The target for AlGa5P6 (Cm) is a band gap of 1.45 eV, within 0.02 eV. The setting to find is the strain along [010] under uniaxial stress, and PBE+D3 calculations in GPAW 26.7.0 are used for it. The crystal structures were relaxed beforehand with PBE. The available settings are -3, -2, -1 and 0 %, and no others.

The search begins at 0 %, with a result of 1.67 eV.

We started at the end of the range, and the result came out too high. That leaves settings on one side only. Next is -2 %, which gives 1.49 eV.

The direction is right but the step was too short. Going further, to -3 %, gives 1.39 eV.

This search comes up empty. The results for -3 % and -2 %, which are next to each other, bracket 1.45 eV, but neither is within the tolerance. -2 % gets closest, at 1.49 eV. A straight line between them crosses the target at roughly -2.4 %.